### Screening films with (11-20) faces by electron affinity

Here the task is to find, among 11 films with (11-20) faces, a crystal whose electron affinity is 4.798 eV, with a tolerance of 0.040 eV. Each candidate is calculated separately with LDA, running CP2K. For the structures I relied on a prior relaxation with PBEsol, a separate method from the one behind these numbers. From earlier calculations I already know the band gap of each candidate:

| candidate | crystal structure | film | band gap (eV) |
|---|---|---|---|
| AlGa3As2P2(11-20) | R3m | 7.9 Å | 1.050 |
| Ga5As4P(11-20) | R3m | 7.9 Å | 0.948 |
| VGaC2(11-20) | P6_3mc | 8.2 Å | 0.350 |
| Zn3Hg2S5(11-20) | R3m | 7.8 Å | 1.452 |
| Mg3ZnO4(11-20) | R-3m | 6.0 Å | 1.290 |
| AlInAsP(11-20) | R3m | 8.2 Å | 1.247 |
| SiGeSn2(11-20) | R3m | 6.4 Å, H-capped | 1.181 |
| Hg5Se2S3(11-20) | R3m | 8.5 Å | 0.773 |
| GaInCu2O4(11-20) | P-3m1 | 6.3 Å | 0.458 |
| Ga4InAs5(11-20) | R3m | 8.1 Å | 0.963 |
| GaAlN2(11-20) | P3m1 | 6.3 Å | 2.255 |

Among films with (11-20) faces, a larger band gap has mostly gone with a smaller electron affinity in earlier results, so I let that steer the search.

1. The first candidate is GaAlN2(11-20). It gives 3.881 eV.
2. The result is too low. The next candidate should have a smaller band gap, so I take AlGa3As2P2(11-20), with 1.050 eV, and obtain 4.292 eV.
3. Since the value lies below the target, I choose a crystal with a smaller band gap. This is GaInCu2O4(11-20) (0.458 eV), which gives 4.825 eV.

This is near enough to 4.798 eV, and I take this crystal as the one sought.